For CdI2 (CdI2 type), a volume per atom of 33.5 Å³ is targeted, with a tolerance of 0.2 Å³. The isotropic strain is varied, and each setting is calculated with PBEsol in the unnamed code. The calculations are available only at the following settings: -3, -2.5, -2, -0.5, 0, +1, +1.5, +2, +2.5 and +3 %.

The first run, at 0 %, gives 32.6 Å³.
It is known that a stretched lattice has more volume per atom. With the current value too low, this fixes the side on which the next setting lies. The run at +2.5 % gave 35.1 Å³.
A linear estimate puts the target at roughly +0.90 %. The nearest setting, +1 %, gives 33.6 Å³.
With this result, the target of 33.5 Å³ is met within the tolerance. The search is complete.

The complete set of runs is given below in the order of execution.

| strain (%) | volume per atom (Å³) |
|---|---|
| 0 | 32.6 |
| 2.5 | 35.1 |
| 1 | 33.6 |